A search of crystals with the rock-salt structure for a target band gap

In this example we ask which of 10 crystals with the rock-salt structure has a band gap of 4.55 eV, within 0.20 eV. The band gap is calculated for one candidate at a time, using TPSS in VASP. These calculations start from crystal structures that had been relaxed with PBE. For every candidate the mean atomic mass is already known, as listed in the following table.

```
candidate	mean atomic mass (u)
ZrC	51.62
KF	29.05
TiN	30.94
ZnO	40.69
TaC	96.48
CdS	72.23
CuO	39.77
CaO	28.04
MgO	20.15
WN	98.92
```

Earlier results for crystals with the rock-salt structure show that those with a higher mean atomic mass mostly have a smaller band gap. We use this trend to guide our choice.

1. Our starting candidate is CdS, whose band gap is found to be 0.48 eV.
2. We are below the target, so we look for a lower mean atomic mass. The choice falls on MgO, with 20.15 u, which gives 4.59 eV.

Its value matches the target of 4.55 eV within the tolerance, so this crystal is the one we sought.